For LiAlS2 (P3m1), we seek the biaxial strain in the (0001) plane that brings the band gap to 1.31 eV, allowing a deviation of 0.02 eV. The values come from SIESTA calculations with WC. Calculations are available at -3, -1.5, 0, +1.5 and +3 % and at no other settings.

The search opens with a run at 0 %, which gives 1.42 eV.

This is too high. Since a single run does not show in which direction to move, a second run is made at -3 %. It gives 1.63 eV.

A straight line through the last two runs reaches the target at about +1.6 %. The nearest available setting is +1.5 %, which gives 1.30 eV.

Since this falls within the tolerance, the search is complete.